**The hunt through crystals that contain tungsten for a given effective electron mass**

The search covers 9 crystals that contain tungsten, looking for one with an effective electron mass of 0.77 mₑ, within 0.04 mₑ. Each candidate is calculated separately with PBEsol in VASP 6.6.1.

Earlier calculations give the minimum direct gap of each candidate, as listed below.

\begin{tabular}{lrr}
\hline
candidate & structure & minimum direct gap (eV) \\
\hline
ZnCd2WN4 & Pc & 1.60 \\
WPb2O5 & C2/m & 3.08 \\
Zn6WTeN8 & Pm & 1.34 \\
Mg6WTeO12 & R-3 & 3.47 \\
Na2WSnO6 & R-3 & 3.05 \\
HfCu2WO6 & R-3 & 0.58 \\
MgWO4 & I4\_1/amd & 4.36 \\
Mg6WSO12 & R-3 & 3.00 \\
LaAgW2O8 & C2/m & 2.89 \\
\hline
\end{tabular}

The search is guided by earlier results for crystals that contain tungsten, in which a larger minimum direct gap usually came with a larger effective electron mass. We begin with WPb2O5. Its effective electron mass comes out as 1.08 mₑ. Since the result is too high, the search turns to LaAgW2O8, whose minimum direct gap is smaller at 2.89 eV. Its result is 1.41 mₑ. The value for LaAgW2O8 moves the wrong way, showing that more than minimum direct gap matters. The search carries on. Since the result is too high, the search turns to ZnCd2WN4, whose minimum direct gap is smaller at 1.60 eV. Its result is 0.74 mₑ. This crystal meets the target, and the search stops here.